I looked for the biaxial strain in the (0001) plane that gives MgZn4O5 (R3m) a volume per atom of 12.9 Å³, allowing 0.1 Å³ either way. The calculations use PBE in VASP. The available runs cover 0, +1.5, +3 and +4.5 % and nothing in between.

Starting at 0 %, I obtain 12.4 Å³.
With the value too low, I used what is known from physics: stretching a crystal usually gives it more volume. That pointed me to +1.5 %, and the run gave 12.6 Å³.
I go further in the same direction, to +3 %, and obtain 12.8 Å³.
This lies close enough to the target of 12.9 Å³, and I stopped after three runs.